Among 14 crystals of two elements, one is sought whose density equals 4.3 g/cm³ within 0.4 g/cm³. Each candidate is calculated in turn with MS2 in GPAW. Each candidate's mean atomic mass is known beforehand and appears in the following table.

| candidate | structure | mean atomic mass (u) |
|---|---|---|
| Ge5Sn | P3m1 | 80.31 |
| In2Au | antifluorite | 142.20 |
| WMo2 | I4/mmm | 125.25 |
| TaRu | CsCl type | 141.01 |
| TaMo | CsCl type | 138.45 |
| AlCu | CsCl type | 45.26 |
| SiSn | P-6m2 | 73.40 |
| ZrN | rock salt | 52.62 |
| CuPt | CsCl type | 129.31 |
| GaPd | CsCl type | 88.07 |
| LaS | rock salt | 85.48 |
| PbTe | rock salt | 167.40 |
| AlAs | rock salt | 50.95 |
| FeNi | P4/mmm | 57.27 |

In earlier results for crystals of two elements, those with a higher mean atomic mass mostly had a higher density. The search relies on this trend when choosing candidates. The first calculation is made for TaMo and yields 14.0 g/cm³. The result lies above the target, so the search turns to AlAs, whose mean atomic mass of 50.95 u is lower. Its calculated value is 4.7 g/cm³. Since this result is within the tolerance of the target value, the search among the candidates is complete.